# Finding the share of La replaced by Zr that gives LaSi (Cmcm) the required lattice parameter c

The question is at which share of La replaced by Zr the lattice parameter c of LaSi (Cmcm) reaches 6.51 Å, within 0.01 Å. We answer it with PBE calculations in Quantum ESPRESSO. Keep in mind that the calculations are available at 0, 6.25, 12.5 and 25 % and at no other settings.

A first calculation at 12.5 % returns 6.57 Å.

Since the value is too high and one run says nothing about direction, we add a run at 25 %, which yields 6.51 Å. That meets the target within the tolerance, which ends the search after two runs.